The aim was to find which of 8 crystals that contain scandium has a basal-plane lattice thermal conductivity at 300 K of 6.21 W/(m K) to within 0.40 W/(m K). Candidates were calculated one after another with UPET at the PET-OMAD-S+D3(BJ) level.

The mean atomic mass of each candidate, which is already known, is listed in the following table.

```
candidate	structure	mean atomic mass (u)
Sc2Ga3InN6	P-3m1	41.50
Sc2GaIn2N5	R3m	45.93
ScInN2	I4_1/amd	46.95
Y3Sc2InN6	P-3m1	46.29
Sc2Al3InN6	P-3m1	30.81
ScAl2N3	P3m1	23.49
ScGaIn2N4	R3m	50.04
YSc2In2N5	R3m	47.85
```

Candidates were selected with the help of earlier results for crystals that contain scandium, which show that a higher mean atomic mass mostly coincides with a lower basal-plane lattice thermal conductivity at 300 K.

The search was started with YSc2In2N5, giving 11.71 W/(m K).

Since the value exceeded the target, ScGaIn2N4, with a higher mean atomic mass of 50.04 u, was calculated next, yielding 6.25 W/(m K).

This crystal matches the target of 6.21 W/(m K) within the tolerance and was accordingly taken as the result of the search.